Calculations with PBE+D4 in CP2K 2026.2 tell us at which number of layers the band gap of GaSe (P6_3/mmc) equals 1.483 eV within 0.050 eV. We use crystal structures that PBE+D3(BJ) relaxed beforehand. The available runs use 1, 2, 3 and 4 layers, and nothing lies in between.

Starting at 3 layers, we find 1.228 eV. The result lies below the target, and one run leaves the direction open. We therefore calculate at 4 layers and find 1.099 eV. The last step goes the wrong way, so the next run lies on the other side, at 1 layer. It gives 2.003 eV. The target lies between the results at 1 layer and 3 layers, so the next run is at 2 layers, between them. It gives 1.471 eV. This meets the target of 1.483 eV within the tolerance, after four runs in total.